**Finding the biaxial strain in the (100) plane that gives B3As2P (Imm2) a chosen density**

We want the biaxial strain in the (100) plane at which B3As2P (Imm2) has a density of 4.457 g/cm³, within 0.009 g/cm³. To find it, runs are made with PBEsol in VASP. Only the settings 0, +0.8, +1.6 and +2.4 % are available for calculation.

We begin at 0 %, which gives 4.575 g/cm³. As things stand the result is too high. We know that stretching a crystal usually lowers its density, and this points towards +1.6 %. That setting gives 4.451 g/cm³. The value lies inside the tolerance, so the search finishes with two runs.